Here the task was to find, among 9 crystals that contain magnesium, a crystal with a band gap of 0.7 eV (tolerance 0.1 eV). We worked through them one by one with TM calculations in VASP 6.6.1. The table below gave the mean nearest-neighbour distance for every candidate, taken from earlier calculations.

```
candidate         mean nearest-neighbour distance (Å)
Y3MgN (Pm-3m)                                  2.6304
MgTiGaIr (F-43m)                               2.6787
MgVO3 (Cmcm)                                   1.8346
Mg3BeTe4 (P-43m)                               2.5872
MgHgSe2 (P-4m2)                                2.6012
MgSiO3 (Cmcm)                                  1.8497
Mg3Sb2 (P-3m1)                                 2.8665
MgAgP (P4/nmm)                                 2.6090
MgTe (rock salt)                               2.9466
```

For crystals that contain magnesium, earlier results suggested that when the mean nearest-neighbour distance was larger, the band gap was mostly smaller. That steered the choice. First up was Mg3BeTe4. Its band gap was 2.6 eV. That was too high, so the next crystal had a larger mean nearest-neighbour distance. It was MgTe, with 2.9466 Å, and it gave 0.6 eV. So this was the crystal we had been looking for.